**Choosing the biaxial strain in the (0001) plane that gives Te (P3_121) a target volume per atom**

Let us find the biaxial strain in the (0001) plane at which Te (P3_121) reaches a volume per atom of 32.853 Å³, to within 0.060 Å³. We try settings one at a time, calculating each with VASP at the PBE+D3(BJ) level. Only the settings 0, +0.8, +1.6 and +2.4 % are open to us, so we work with these.

At 0 %, the first calculation gives 32.038 Å³.

With the result too low, we use a piece of physics: stretching a crystal usually gives it more volume. That puts the next setting at +1.6 %, and the calculation gives 32.666 Å³.

A linear estimate from the last two runs puts the target at roughly +2.08 %. The nearest setting we can use is +2.4 %, which gives 32.978 Å³.

The search ends without a match. The target of 32.853 Å³ falls between +1.6 % and +2.4 %, two neighbouring settings, and neither is close enough. The better of them is +2.4 %, at 32.978 Å³. A straight line between their results crosses the target at about +2.08 %.